# The minimum direct gap of crystals that contain oxygen and the closest match to a target

Which of 14 crystals that contain oxygen has a minimum direct gap of 0.993 eV, within 0.100 eV? The minimum direct gap is calculated with PBEsol in VASP, one candidate at a time.

Each candidate's formation energy, as found in earlier calculations, appears in the table below.

```
candidate,structure,formation energy (eV/atom)
CaTi2GeO6,Fm-3m,-2.66
LuYTa2O8,P2,-3.39
BaSrHfTiO6,Pmmm,-3.35
Pb2OF2,P4_2/nmc,-1.89
Nb2Pb3O8,C2,-2.02
Sc2SnO5,Cmcm,-2.92
La4Hf3O12,R-3,-3.64
CaSc2ZrO6,P2_1/c,-3.33
LuBiO4,I4_1/a,-2.08
AgNbO3,cubic perovskite,-1.89
LuYH6O6,P-6,-2.03
Y2InCu3O6,C2/m,-2.01
Cd4SiSnO8,I-4,-1.53
Ca2BiSbO6,C2/m,-2.15
```

The search is guided by a trend seen in earlier results for crystals that contain oxygen: where the formation energy is higher, the minimum direct gap is mostly smaller.

Starting with La4Hf3O12, the result is 4.252 eV. Too high, so the search moves to a higher formation energy. The choice is Cd4SiSnO8, with −1.53 eV/atom, which gives 0.964 eV. The result lies within the tolerance, so this crystal is the one sought. The search took two runs.